Which of 11 crystals of four elements has a minimum direct gap of 0.274 eV, to within 0.050 eV? We calculate the minimum direct gap for one candidate at a time, using LDA in CP2K. From earlier calculations we have the volume per atom for each candidate. These values are shown below.

| candidate | structure | volume per atom (Å³) |
|---|---|---|
| AlGa4In3P8 | Pm | 21.6 |
| Ge2As2Te4S | R3m | 25.3 |
| AlGa2SbP2 | Imm2 | 22.3 |
| MgZnCd2Te4 | Cm | 31.8 |
| Bi3SbTe3Se3 | Pm | 29.7 |
| Al2GaInP4 | I-42m | 21.0 |
| Y2ScInN4 | C2/m | 12.8 |
| GaInCdO4 | Imma | 12.4 |
| AlGa2InSb4 | Pm | 29.3 |
| LaBiS2O | P4/nmm | 21.9 |
| Ge2Sb4Te7Se | Cm | 29.0 |

Earlier results for crystals of four elements show that volume per atom and minimum direct gap mostly move in opposite directions, so that a larger volume per atom tends to go with a smaller value of minimum direct gap. We use this to guide the choice among the candidates.

We start with Al2GaInP4, for which the calculation gives 1.654 eV. The value lies above the target, so the next candidate should have a larger volume per atom. We take Bi3SbTe3Se3, with 29.7 Å³, and obtain 0.197 eV. Joining the last two results by a straight line, we expect the target near a volume per atom of 29.2 Å³. The closest remaining candidate is AlGa2InSb4, at 29.3 Å³, which yields 0.296 eV. The result meets the condition, so this is the crystal sought, found after three runs.